**Finding the biaxial strain in its plane that gives ZrPI (single layer) a wanted mean nearest-neighbour distance**

Calculations with LDA in the unnamed plane-wave code are used to determine the biaxial strain in its plane at which the mean nearest-neighbour distance of ZrPI (single layer) comes to 2.665 Å, within a tolerance of 0.001 Å. In answering it, we can draw only on calculations at 0, +1, +2 and +3 %, the settings at which runs are possible.

We begin at +1 %, where the calculation yields 2.672 Å. The result up to this point is too high. It is known that stretching a crystal usually moves its atoms apart, so the setting has to be shifted accordingly, and with 0 % the calculation gives 2.665 Å. With this result inside the tolerance, the search stops, having taken two runs in total.